The question is at which share of Si replaced by Sb the lattice parameter c of NiPt3Si4 (Pm) reaches 5.923 Å, to within 0.005 Å. We answer it by calculation with PET-OMat-S in UPET 0.3.1. It is worth stating the constraint explicitly: the only settings available for runs are 0, 6.25, 12.5 and 25 %.

At 12.5 %, the starting point, the result is 5.963 Å. The value is above the target. With a single point the direction is not yet known, so a second run follows at 6.25 %. It gives 5.942 Å. If we draw a straight line through the last two points, it meets the target near 0.6 %. We take 0 %, the closest setting we have, and obtain 5.926 Å. This result is within the tolerance, so the search is finished.

The following table gathers the runs from the preceding steps, kept in their original order.

| share replaced (%) | c (Å) |
|---|---|
| 12.5 | 5.963 |
| 6.25 | 5.942 |
| 0 | 5.926 |